### Reaching a wanted maximum atomic spin moment in NiCu2Se3 (P-6m2) by adjusting the pressure

Using PBE in GPAW, we search for the pressure at which the maximum atomic spin moment of NiCu2Se3 (P-6m2) equals 0.365 μB to within 0.004 μB. In answering this, we are restricted to the settings at which a run can be made, namely 0, 1.5, 3, 4.5 and 6 GPa.

We begin at 0 GPa, where the calculation yields 0.421 μB. A value that is too high at an end of the range tells us which way to go, since settings exist on one side only. The next step is 3 GPa, and this run gives 0.375 μB. That step moved the right way yet fell short, so the next run is at 4.5 GPa, further along, and it yields 0.356 μB. The target of 0.365 μB falls between the results for 3 GPa and 4.5 GPa, two adjacent settings, and neither is close enough to count. We therefore report the closer one, 4.5 GPa, with 0.356 μB, and note that a linear estimate puts the target at about 3.8 GPa.